Tuning the volume per atom of Si4Ge3SnC2 (Cm) through the strain along [001] under uniaxial stress

The aim is to find the strain along [001] under uniaxial stress at which the volume per atom of Si4Ge3SnC2 (Cm) reaches 17.245 Å³, within 0.020 Å³. Calculations with PET-OMat-S in UPET 0.3.1 are used to answer this. Runs can be performed at -2, -1, 0, +1 and +2 %, and at no settings in between.

Starting from 0 %, the first result is 17.337 Å³. At this point the result is too high. It is known that stretching a crystal usually gives it more volume. This points the search toward −2 %, where the value is 17.151 Å³. According to a straight line through the previous two runs, the target lies at about −1.0 %. At −1 %, the setting closest to this, the calculation gives 17.244 Å³. This meets the target of 17.245 Å³ within the tolerance, so the search stops after three runs.